Which biaxial strain in the (10-10) plane gives TiO2 (P6_222) a band gap of 5.703 eV, within 0.010 eV? Runs with GLLB-SC in GPAW 26.7.0 settle it. Atomic positions and cells were first relaxed with PBE. The search is limited to -2, -1, 0, +1 and +2 %, as runs at other settings are not possible.

At 0 % the result is 5.724 eV. That is too high, and one run does not show which way to go. A second run at +1 % gives 5.672 eV. No available setting reaches 5.703 eV within the tolerance. The results for 0 % and +1 %, which are neighbours, enclose it. Of these, 0 % is closer, giving 5.724 eV. Drawing a straight line between them, the target is met near +0.4 %.